**Target volume per atom in crystals that contain phosphorus: a candidate search**

For 11 crystals that contain phosphorus, the aim is to find one with a volume per atom of 25.10 Å³ (tolerance 0.50 Å³). The volume per atom was obtained one candidate at a time, using PBE in VASP. The known values of mean atomic mass for all candidates are given in the following table.

```
candidate  structure  mean atomic mass (u)
Ga3InP4        Pm-3m                  56.0
Sc2SbP3       P6/mmm                  50.8
ZrOsP3        P4/mmm                  74.9
Al4B3P         Pm-3m                  21.4
BP             I-42m                  20.9
BaP           P6/mmm                  84.2
LaPSe4        P4/mmm                  81.0
Al2BP3        P4/mmm                  26.3
Al4B3P          Cmmm                  21.4
ScB2P3          R-3m                  26.6
Al5P           F-43m                  27.6
```

Previous results on crystals that contain phosphorus were used as a guide. For these, a higher mean atomic mass has mostly been accompanied by a larger volume per atom. The first candidate is Al4B3P (Cmmm), for which a volume per atom of 15.76 Å³ is obtained. This is too low, so a crystal with a higher mean atomic mass is taken next: Sc2SbP3, with a mean atomic mass of 50.8 u. It gives 19.86 Å³. Too low a value is obtained, so the search moves to a higher mean atomic mass. ZrOsP3, at 74.9 u, gives 25.41 Å³. With the target of 25.10 Å³ matched within tolerance, the search ends at this crystal after three runs.